We have 11 cadmium-doped crystals and want the one whose maximum gap near the Fermi level is 0.58 eV, within 0.04 eV. Each candidate gets its own PBE calculation in the unnamed code, one after another.

Earlier calculations provide the change in volume per atom for all of the candidates, collected in this table:

| candidate | crystal structure | defect | change in volume (%) |
|---|---|---|---|
| ZnHg2Te3 | C2 | Cd-doped, cell of 24 atoms | -1.661 |
| AlGa5N6 | P3m1 | Cd-doped, cell of 48 atoms | 1.452 |
| ZnTe | zinc blende | Cd-doped, cell of 32 atoms | 1.318 |
| NaMnO2 | P2/c | Cd-doped, cell of 32 atoms | 1.347 |
| InGaZnO4 | R3m | Cd-doped, cell of 49 atoms | 1.273 |
| ScAlIn2N4 | P2/m | Cd-doped, −1% biaxial strain in the (001) plane, cell of 32 atoms | 0.101 |
| GaAlAs2 | R3m | Cd-doped, cell of 28 atoms | 1.489 |
| InP | wurtzite | Cd-doped, cell of 36 atoms | -0.172 |
| AlN | zinc blende | Cd-doped, cell of 54 atoms | 1.699 |
| EuY2Se4 | I-42d | Cd-doped, cell of 28 atoms | 0.643 |
| Cs6InAs3 | P2_1/m | Cd-doped, cell of 40 atoms | -0.101 |

What guides the choice is a trend in earlier results for cadmium-doped crystals: where the change in volume per atom is larger, the maximum gap near the Fermi level is mostly larger too.

First up is Cd-doped AlN, which gives 2.81 eV. The value lies above the target. A crystal with a smaller change in volume per atom should help, so Cd-doped ZnHg2Te3 (-1.661 %) is next, giving 0.60 eV. So this is the crystal we were looking for.